**A target minimum direct gap among crystals that contain indium**

Which of 10 crystals that contain indium has a minimum direct gap of 2.20 eV, within 0.05 eV? The minimum direct gap is calculated with G0W0@PBE in VASP for one candidate at a time. Before these calculations, the structures were relaxed with another method, r2SCAN.

The following table gives the known mean atomic mass of each candidate.

```
candidate           mean atomic mass (u)
ScAl2InN4 (P4mm)                      34
Al3InP4 (P-4m2)                       40
AlInHgTe2S2 (C2)                      95
AlInAsP (P3m1)                        62
InAlSb2 (R3m)                         96
AlInAsP (Pmm2)                        62
Y2ScInN4 (P4mm)                       49
InTlB2O6 (R-3)                        44
Al2Ga3InAs6 (P3m1)                    69
YIn5N6 (P-3m1)                        62
```

Among crystals that contain indium, a higher mean atomic mass has mostly gone with a smaller minimum direct gap in earlier results, and this guides the search.

To begin with, Al2Ga3InAs6 is calculated and yields 1.04 eV.

With the result below the target, Al3InP4 is chosen for its lower mean atomic mass of 40 u. It gives 2.23 eV.

Since this is within the tolerance of the target value, this crystal is the one that was looked for, found after two runs.